Minimum direct gap among crystals of space group Cm that contain oxygen

Which of 14 crystals of space group Cm that contain oxygen has a minimum direct gap of 3.4 eV, within 0.1 eV? The minimum direct gap is calculated with PBEsol in the unnamed code, one candidate at a time.

The table below lists the formation energy of each candidate from earlier calculations.

| candidate | formation energy (eV/atom) |
|---|---|
| ZrHfTi2O8 | -3.30 |
| BaSrTi2O6 | -3.24 |
| ScAlO3 | -3.22 |
| LuScTa2O8 | -3.16 |
| ScGaO3 | -2.69 |
| ScInO3 | -2.54 |
| MgZn6CdO8 | -1.55 |
| ScAl2InO6 | -2.75 |
| MgZn4CdO6 | -1.58 |
| ScGa3O6 | -2.28 |
| Zn3SnO4 | -1.28 |
| NbGa2SbO8 | -1.96 |
| ZrSn2Pb3O9 | -1.82 |
| YAl2InO6 | -2.71 |

Earlier results for crystals of space group Cm that contain oxygen show that those with a higher formation energy mostly have a smaller minimum direct gap. This trend guides the choice of candidates. We start with ScAl2InO6, which gives 3.2 eV. Being below the target, this calls for a lower formation energy. ScAlO3, at -3.22 eV/atom, gives 3.2 eV. The result falls short of the target. The next candidate therefore has a lower formation energy: ZrHfTi2O8 (-3.30 eV/atom), which gives 3.4 eV. The crystal matches the target value 3.4 eV within the tolerance, which ends the search.